## Screening crystals that contain boron by band gap

Goal: a band gap of 0.462 eV, to within 0.060 eV. The candidates are 11 crystals that contain boron. LDA calculations in ABINIT are run for one at a time. Structure relaxation was done separately, with PBE+D3(BJ). We already have the mean atomic mass for all candidates:

```
candidate	mean atomic mass (u)
InBAsN (P-6m2)	53.6
InB7N8 (Amm2)	18.9
AlBAsN (P-6m2)	31.7
AlBN2 (P-3m1)	16.5
ScB7N8 (Amm2)	14.5
GaBAsN (P-6m2)	42.4
AlB3PN3 (Pmm2)	16.6
GaBP2 (R3m)	35.6
B2PN (Cmm2)	16.7
AlB3PN3 (P3m1)	16.6
Al2B2AsPN2 (P-6m2)	26.2
```

We can use a trend here. Earlier results for crystals that contain boron show that the band gap is mostly smaller where the mean atomic mass is higher. This points to the next candidate. The search begins with Al2B2AsPN2. It gives 0.000 eV. Too low. We move to a lower mean atomic mass and pick InB7N8 (18.9 u). The result is 0.336 eV. Draw a straight line through the last two results. It reaches the target near a mean atomic mass of 16.2 u. The closest remaining candidate is AlBN2 (16.5 u), which gives 2.068 eV. Next comes a linear estimate: a mean atomic mass of about 18.7 u. That points to B2PN, whose mean atomic mass is 16.7 u. It gives 0.473 eV. This is within the tolerance. It is the crystal we were looking for.